### Searching among crystals that contain tellurium for a target band gap

Among 13 crystals that contain tellurium, a crystal is sought with a band gap of 2.318 eV, within a tolerance of 0.070 eV. The band gap of each candidate is calculated in turn with TPSS, using VASP 6.6.1.

The candidates, together with their formation energies from earlier calculations, are listed below.

```
candidate	structure	formation energy (eV/atom)
In2TeS2	I4_1md	-0.4798
Zn4TeSeS2	Pmm2	-0.6222
Hg3TeSeS	P3m1	-0.1135
Cd3TeSeS	P3m1	-0.5098
Mg3Te2Se	Imm2	-1.0548
InAuTeSe	P3m1	-0.1229
HfTeF2	P4/mmm	-2.4689
Cd2SnPb2Te5	R3m	-0.3355
Ca3TeC	Pm-3m	-0.6644
Zn4TeSe3	P-43m	-0.5944
CdPbTe2	R-3m	-0.3399
Al2TeSe	P4/mmm	-0.0027
Zn3Te2Se	Imm2	-0.4906
```

In earlier results for crystals that contain tellurium, the formation energy and the band gap mostly move in opposite directions, those with a higher formation energy having a smaller band gap. This serves as a guide to the choice. The first candidate is Al2TeSe, for which the band gap comes out as 0.000 eV. Being too low, this value points to a crystal with a lower formation energy. Mg3Te2Se, with −1.0548 eV/atom, is calculated next and gives 2.333 eV. This identifies the crystal sought, and the search concludes after two runs.